The goal is an effective electron mass of 0.40 mₑ, with a tolerance of 0.03 mₑ, among 11 crystals of three elements. We work through them one by one with r2SCAN+D3(BJ) calculations in VASP. From earlier calculations, we already know the minimum direct gap of each candidate:

```
candidate   structure  minimum direct gap (eV)
ZrSn3S8          P2/m                    1.371
ZrSn3S8            Cm                    1.151
H2SO4      P2_12_12_1                    7.173
H8Se3C16   P2_12_12_1                    2.910
In2TeSe         P-6m2                    0.400
Al3PN2           Amm2                    1.099
H3CF           P2_1/c                    7.747
HfSeS            P2/m                    1.105
AuHO             Aem2                    0.687
MoSeS          P6_3mc                    1.633
WTeSe          P6_3mc                    1.395
```

For crystals of three elements, the minimum direct gap and the effective electron mass have mostly risen together in earlier results: a larger minimum direct gap, a larger effective electron mass. That tells us where to look next. For the first run we take Al3PN2 and get 0.26 mₑ. We're under the target, so the next candidate should have a larger minimum direct gap. MoSeS has 1.633 eV, and it comes out at 0.59 mₑ. A straight line through the last two results puts the target at a minimum direct gap of about 1.326 eV. Of the crystals left, ZrSn3S8 (P2/m) comes nearest with 1.371 eV, and it gives 0.53 mₑ. Since that's too high, we look for a smaller minimum direct gap. For HfSeS the minimum direct gap is 1.105 eV, and the result is 0.47 mₑ. We've now done four runs, and it's worth stepping back. The pattern in the results, together with the search rule, points to a minimum direct gap between 1.099 eV and 1.105 eV. When we check the candidates we haven't run yet, none of them has a value there. So we stop here without a match, and the closest result remains 0.47 mₑ for HfSeS.